Calculations with PBE in VASP 6.6.1 search 9 crystals that contain manganese for a volume per atom of 29.0 Å³, within 0.7 Å³, one candidate at a time. Each candidate's mean atomic mass is known in advance, as the following table shows.

```
candidate           mean atomic mass (u)
Sc2Mn9Co3P7 (Pm)                   46.57
MnFeNi5Pt (Amm2)                   74.92
Pr5Mn11Ni6 (Cmmm)                  75.50
Nb2MnC2 (P4/mbm)                   52.95
Ho2MnSe4 (I-42d)                  100.10
Pr12Mn5Bi (Immm)                  120.81
Tm3Mn4Ge4 (Immm)                   92.46
Nb3Mn2CoSi3 (Amm2)                 59.09
MnFeCoSi (F-43m)                   49.45
```

Earlier results indicate that, within crystals that contain manganese, the volume per atom is mostly larger where the mean atomic mass is higher. This trend guides the selection. For the first candidate, MnFeCoSi, the calculation gives 11.0 Å³. Too low, so we pick a crystal with a higher mean atomic mass. The choice is Ho2MnSe4, at 100.10 u, which gives 27.5 Å³. To raise the result, the next candidate is Pr12Mn5Bi, whose mean atomic mass of 120.81 u is higher. It gives 29.2 Å³. This crystal is the one the search looks for, so the search ends.